### Dependence of the electron affinity of WSe2 (single layer) on biaxial strain in its plane

For WSe2 (single layer), the biaxial strain in its plane that gives an electron affinity of 3.873 eV within 0.030 eV is determined with r2SCAN, using VASP 6.6.1. Calculations can be carried out at -1, 0, +1 and +2 % and at no other settings.

A first run is made at 0 % and gives 3.685 eV. The value lies below the target. To establish the direction, a further run is made at -1 %, which gives 3.504 eV.

A straight line through the last two runs reaches the target at about +1.0 %. The nearest available setting, +1 %, gives 3.858 eV. The target of 3.873 eV is thereby met within the tolerance. No further runs are needed.

All runs described above are listed below in the order in which they were made.

```
strain (%)  electron affinity (eV)
0                            3.685
-1                           3.504
1                            3.858
```